Search for the biaxial strain in the (010) plane that brings the strain normal to the plane of W3MoSi7Ge (Amm2) to 1.9 %, within 0.2 %. The values are calculated with PET-OMat-S in UPET. The calculations can be done at -3, -1.5, +1.5 and +3 % and at no other setting.

Start at +3 %. Result: -2.0 %. Because a crystal that is stretched in a plane usually gets thinner across it and the current value is too low, the next setting to try is -1.5 %. This yields 1.0 %.

A straight line through the last two runs reaches the target at about -2.8 %. The nearest available setting is -3 %. It gives 2.0 %. That meets the tolerance, and the search stops after three runs.